Among 9 films that contain tungsten, I searched for one with a surface energy of 0.8 J/m², within 0.1 J/m². The calculations used PET-OMat-S in UPET, one candidate per run. From earlier calculations we have the mean nearest-neighbour distance for each candidate:

```
candidate      crystal structure    film  mean nearest-neighbour distance (Å)
IrWO5(010)                  Amm2   7.8 Å                                1.894
Ni4W(110)                   I4/m  12.0 Å                                2.509
Zr2WSi2(100)              P4/mbm   6.7 Å                                2.576
W3Mo2(100)                  C2/m   6.5 Å                                2.600
TaW2N3(11-20)              P-6m2   8.7 Å                                2.126
Nb2WMo3(010)                Cmm2   4.5 Å                                2.596
Ta2WMo2(010)                Fmmm   4.6 Å                                2.604
W2Mo3(010)                  Fmmm   4.4 Å                                2.578
W4Mo(100)                   C2/m  12.9 Å                                2.648
```

For films that contain tungsten, earlier results link the two properties. Those with a larger mean nearest-neighbour distance mostly have a higher surface energy. I picked candidates on that basis. I started with Nb2WMo3(010), which gives 2.6 J/m². Too high, so I picked TaW2N3(11-20), whose mean nearest-neighbour distance is smaller at 2.126 Å. Its result is 1.9 J/m². The result is above the target. I moved to a crystal with a smaller mean nearest-neighbour distance, IrWO5(010) with 1.894 Å. It comes out at 0.6 J/m². I stopped the search after three runs without a match. We were aiming for 0.8 J/m². The results and the search rule put the wanted mean nearest-neighbour distance between 1.894 Å and 2.126 Å. No candidate left untried has a mean nearest-neighbour distance in that window. The closest was IrWO5(010), with 0.6 J/m².